Here, 8 single layers are candidates for an electron affinity of 5.15 eV, with a tolerance of 0.04 eV. Their electron affinities are calculated singly with WC, run in Quantum ESPRESSO, until one fits. All structures entered the calculations already relaxed, the relaxation having been done with r2SCAN. Each candidate's band gap is known from earlier work of this kind and is shown in the following table.

| candidate | band gap (eV) |
|---|---|
| Sc2Ge2S5 | 0.943 |
| Ge2Bi2S5 | 0.661 |
| PbBi2Te4 | 0.949 |
| BiSbTe3 | 0.675 |
| WMoTe3S | 1.019 |
| MnBi2Te4 | 0.714 |
| Ge2Sb2S5 | 0.555 |
| In2Ge2S5 | 0.653 |

In single layers, as earlier calculations show, a larger band gap mostly coincides with a smaller electron affinity. The search takes this tendency as its guide. The first calculation, for MnBi2Te4, yields 4.14 eV. With the value below the target, In2Ge2S5 is chosen for its smaller band gap of 0.653 eV. Its result is 5.26 eV. A linear estimate from the last two results gives a band gap of about 0.659 eV. Ge2Bi2S5 is nearest among those left. Its band gap is 0.661 eV, and it gives 5.17 eV. Ge2Bi2S5 meets the target with 5.17 eV, after three runs.